### Search among crystals of space group P1 for a specified volume per atom

For 13 crystals of space group P1, the volume per atom is computed one by one with PBE using the unnamed plane-wave code, until a value of 11.03 Å³ within 0.70 Å³ is found.

For each candidate, the mean atomic mass is available in advance, as shown below.

```
candidate     mean atomic mass (u)
Mg2ZnCdTe4                   92.10
Si3SnSe7S                    65.65
AlInSiGeO7                   32.23
SiGeSnO6                     35.05
Ta5NbC2N                    115.08
Si5Ge3                       44.79
YInSiGeO7                    37.86
TiVP4O14                     22.33
Fe4NiPd3Pt4                 115.14
ZrHfTi2N4O2                  45.35
AlGa4In7As12                 83.69
SiGe3Sn4N8                   52.05
Ga2TeS2                      66.23
```

Among crystals of space group P1, those with a higher mean atomic mass have mostly been found to have a larger volume per atom as well. The choice is guided accordingly.

1. Starting with ZrHfTi2N4O2, the result is 11.75 Å³.
2. As the value lies above the target, YInSiGeO7 is selected, having a lower mean atomic mass of 37.86 u. It gives 13.36 Å³.
3. Contrary to the rule of thumb, the result for YInSiGeO7 moved away from the target. The mean atomic mass is therefore not a sufficient guide, and the search is continued. Since the result is too high, a lower mean atomic mass is required. The candidate AlInSiGeO7 (32.23 u) gives 11.50 Å³.

This crystal is accordingly taken as the one that was looked for, and no further crystals are examined.